Using PBE0@PBE in GPAW, we calculate the ionisation energy of 15 single layers one by one until one reaches 9.33 eV within 0.10 eV. The structures used here had been relaxed with r2SCAN+D3(BJ). Earlier calculations have already provided the band gap of every candidate:

```
candidate   band gap (eV)
Bi5SbTe9             1.83
AgNO2                3.29
Bi2Sb2Te5S           1.66
BiSb3Te6             1.77
Zr2Se3S              2.14
Bi3SbTe6             1.91
As2Se3               3.31
Bi2Se3               2.03
GeSn3S8              2.73
In2Te5               2.39
CdCl2                5.88
HfSe2                2.12
W3MoS8               3.07
BiClO                4.47
Zr2Hf3SeS9           2.72
```

In earlier results for single layers, the ionisation energy is mostly higher where the band gap is larger. This is used to pick candidates.

Starting with In2Te5, we obtain an ionisation energy of 5.74 eV. The result is below the target, so the next candidate has a larger band gap. CdCl2, at 5.88 eV, gives 9.35 eV. With the target, 9.33 eV, met, this is the crystal sought. The search ends after two runs.